# Finding the share of N replaced by C that gives Sc3InN4 (Cmmm) the right distance to the site's neighbours

At what share of N replaced by C does Sc3InN4 (Cmmm) arrive at a distance to the site's neighbours of 2.295 Å, give or take 0.002 Å? The search below answers this with PBEsol calculations in VASP 6.6.1. Because runs can only be performed at 0, 6.25, 12.5 and 25 %, the question comes down to choosing among these settings.

The search begins at 6.25 %, where the result is 2.274 Å. Since the value is too low and the direction is not yet known, a second run is made at 25 %. It yields 2.295 Å. That is within the tolerance, so the search ends there, after two runs.